At which biaxial strain in the (100) plane does the band gap of WMoSeS3 (Cm) reach 0.716 eV, within 0.030 eV? Calculations with HSE06@PBE in GPAW answer this. The structures entering these calculations are those obtained earlier by relaxation with PBE+D3(BJ). Calculations can be done at -3, -1.5, 0, +1.5 and +3 % and at no other setting.

At 0 %, the first run gives 1.234 eV. The value is too high. Since a single run does not show the direction, a second one follows at −3 % and gives 1.352 eV.

The direction of the last step was wrong. A run on the other side, at +1.5 %, gives 1.002 eV. The direction was right, but the step was too short. A run further on, at +3 %, gives 0.719 eV. That meets the target: at +3 % the value is 0.719 eV, after four runs.